The search covers 11 crystals that contain gallium. The goal is an elastic constant C11 of 73 GPa, within 10 GPa. One by one, candidates get a PBEsol calculation in VASP 6.6.1.

The formation energy of every candidate is already known from earlier calculations. Here they are.

| candidate | formation energy (eV/atom) |
|---|---|
| Al3Ga3AsP5 (P3m1) | -0.461 |
| AlGa2As3 (P3m1) | -0.351 |
| Al4GaAs2P3 (R3m) | -0.486 |
| Ga2BP3 (I-4m2) | -0.223 |
| AlGaNiPd (P4mm) | -0.645 |
| Lu2MgGa (Heusler) | -0.303 |
| Ga2In3Sb2As3 (R3m) | -0.135 |
| Ga2BP3 (P3m1) | -0.193 |
| AlGaB2N4 (P3m1) | -0.837 |
| Al2GaBi3 (P3m1) | 0.089 |
| Al2GaN3 (I-4m2) | -1.204 |

Earlier results give a useful hint, at least for crystals that contain gallium. The formation energies and elastic constants C11 mostly move in opposite directions. So a candidate with a higher formation energy likely has a lower elastic constant C11. First up is Ga2BP3 (P3m1), with an elastic constant C11 of 183 GPa. To bring the value down, we need a higher formation energy. Al2GaBi3 has 0.089 eV/atom and gives 76 GPa. That matches the target of 73 GPa. The search ends here, after two runs.